To find a crystal with a maximum atomic spin moment of 0.55 μB within 0.10 μB among 12 crystals of four elements, candidates are calculated one after another with PBE in CP2K 2026.2. Structural relaxation preceded these calculations and used PBEsol.

Earlier calculations provide the density of states near the Fermi level of all candidates, as summarized below.

```
candidate    structure  DOS within 0.2 eV of the Fermi level (states/eV per atom)
La2AlRuO6          R-3                                                       0.44
Co3Pd3Si2Ge        P-6                                                       0.83
MnFeSb2O6           R3                                                       0.32
MnGaAgPt         F-43m                                                       0.43
AlRuBi2O6         C2/m                                                       0.41
Sr2ZrCrO6       P4/mmm                                                       0.38
CoRuSiGe        Pmn2_1                                                       0.54
CaTiAsBr          Pmm2                                                       0.62
ZrIrMo2Si4          Pm                                                       0.66
Rb2OsBr3Cl3       Fmm2                                                       0.57
Mg2MnZnO4         P4mm                                                       0.06
CaFePb2O4         Pmmm                                                       0.25
```

Earlier results for crystals of four elements show that those with a higher density of states near the Fermi level mostly have a smaller maximum atomic spin moment, and this guides the choice of candidates. For Rb2OsBr3Cl3, the first candidate, the result is 1.47 μB. A value that is too high calls for a higher density of states near the Fermi level, so ZrIrMo2Si4, whose density of states near the Fermi level is 0.66 states/eV per atom, is calculated next, giving 0.48 μB. This crystal meets the target of 0.55 μB, so the search ends after two runs.